We look among 13 films that contain potassium for one with an electron affinity of 3.08 eV, within 0.09 eV. Each candidate is calculated separately with PBE in GPAW.

Earlier calculations give the mean nearest-neighbour distance of each candidate, as listed in the table below.

```
candidate      crystal structure    film  mean nearest-neighbour distance (Å)
KNaTe(001)                  Pnma  14.1 Å                                3.206
KF(001)                rock salt  13.5 Å                                2.688
K5Br2Cl3(100)               C2/m  19.9 Å                                3.133
KCl(110)               rock salt  11.3 Å                                3.110
K6BrCl5(110)                P2/m  11.8 Å                                3.020
KYC4(010)                   C2/m   7.7 Å                                1.745
K2PtF6(10-10)              P-3m1  20.4 Å                                2.163
K4NaCl5(100)                C2/m  12.8 Å                                2.968
KCdCl3(010)                 Pnma   8.1 Å                                2.613
KNa2AuO2(001)               Pnnm   5.9 Å                                2.233
RbKIBr(110)               P4/mmm   3.5 Å                                3.538
KNaSe(001)                  Pnma   8.8 Å                                2.966
KNaGeF6(110)               F-43m   8.8 Å                                1.976
```

For films that contain potassium, earlier results suggest a simple rule: a larger mean nearest-neighbour distance usually means a smaller electron affinity. We let this rule steer the search. We start with KNaSe(001) and obtain 1.56 eV. With the value too low, the next choice is KNaGeF6(110), which has a smaller mean nearest-neighbour distance of 1.976 Å and gives 3.06 eV. So this is the crystal we were looking for.